At which pressure does the lattice parameter b of CrW3O12 (Cm) reach 10.5248 Å, within 0.0100 Å? This is answered by calculations with PBEsol in VASP. Calculations are available only at the following settings: 5, 10, 15 and 20 GPa.

The search starts at 20 GPa. The result there is 10.2801 Å. The current value is too low, and pressure usually shortens the lattice parameters. Accordingly, 15 GPa is chosen next. It gives 10.3598 Å. A straight line through the last two points puts the target near 4.6 GPa. We run at 5 GPa, the nearest available setting, and obtain 10.5317 Å. Since this value is within the tolerance, no further run is needed. In total, the search took three runs.

For reference, the runs described so far are listed below in chronological order.

| pressure (GPa) | b (Å) |
|---|---|
| 20 | 10.2801 |
| 15 | 10.3598 |
| 5 | 10.5317 |